# Screening crystals that contain indium for a target band gap

One candidate at a time, WC runs in GPAW 26.7.0 look for a crystal among 10 crystals that contain indium with a band gap of 1.17 eV, within 0.06 eV. The geometries used here were relaxed with HSE06 beforehand. The table gives the known mean atomic mass for every candidate.

| candidate | mean atomic mass (u) |
|---|---|
| ZnIn2SnP4 (Amm2) | 67.2 |
| GaInP2 (P3m1) | 61.6 |
| InAgS2 (I-42d) | 71.7 |
| AlInP2 (I-42d) | 50.9 |
| In2O3 (R-3c) | 55.5 |
| VInO4 (I4_1/a) | 38.3 |
| ZnIn2SnP4 (Pmm2) | 67.2 |
| ZnIn2SnP4 (I-42m) | 67.2 |
| In2Ag2TeSe3 (C2) | 101.2 |
| In2S3 (R-3c) | 65.2 |

The choice is guided by earlier results for crystals that contain indium: a higher mean atomic mass has mostly come with a smaller band gap.

First candidate: In2Ag2TeSe3, with a band gap of 0.00 eV. Since the result falls short of the target, the next candidate is chosen with a lower mean atomic mass. This is InAgS2, with a mean atomic mass of 71.7 u, and its calculation yields 0.31 eV. The result is too low. Next comes AlInP2, whose mean atomic mass is lower (50.9 u). It gives 1.60 eV. A straight line through the last two results puts the target at a mean atomic mass of about 57.8 u. Of those left, In2O3 comes nearest (55.5 u) and gives 1.15 eV. This crystal fits the target, so the search stops here.